## Which of the films with (101) faces has the required work function?

The task is to find, among 15 films with (101) faces, a crystal whose work function is 3.97 eV within 0.06 eV. Each candidate is calculated in turn with r2SCAN, using the unnamed plane-wave code. We begin with the mean nearest-neighbour distance of each candidate, known from previous calculations and set out below.

| candidate | crystal structure | film | mean nearest-neighbour distance (Å) |
|---|---|---|---|
| TiCu(101) | P4/nmm | 13.8 Å | 2.56 |
| Ti2Pd(101) | I4/mmm | 14.7 Å | 2.68 |
| V8Pt(101) | I4/mmm | 5.7 Å | 2.42 |
| MgZnPd2(101) | – | 9 Å, Mg at the surface | 2.60 |
| Ta3WMo2(101) | P4/mmm | 9.1 Å | 2.69 |
| VMo4Si2Ge(101) | I4/mcm | 10.8 Å | 2.53 |
| Y2BiO2(101) | I4/mmm | 3.7 Å | 2.34 |
| TaMoN(101) | P4/nmm | 5.7 Å | 2.10 |
| Hf13Ta2Si10(101) | – | 8 Å, Ta at the surface | 2.59 |
| Th4AlGa(101) | – | 9 Å, Ga at the surface | 3.04 |
| Ta5W4Mo(101) | P4/mmm | 12.6 Å | 2.70 |
| Th3Si2(101) | P4/mbm | 5.4 Å | 2.77 |
| Th3Ge2(101) | P4/mbm | 3.6 Å | 2.91 |
| NiRuSi4(101) | P4/mmm | 12.7 Å | 2.31 |
| Mg2TaPt3(101) | P4/mmm | 11.1 Å | 2.69 |

We are guided by earlier results for films with (101) faces: within this group, a larger mean nearest-neighbour distance mostly goes with a smaller work function. The first candidate is NiRuSi4(101), whose work function comes out at 5.13 eV. The result is above the target. The next candidate should have a larger mean nearest-neighbour distance, and Ta5W4Mo(101), at 2.70 Å, gives 4.00 eV. This is the crystal we were looking for, so the search ends here.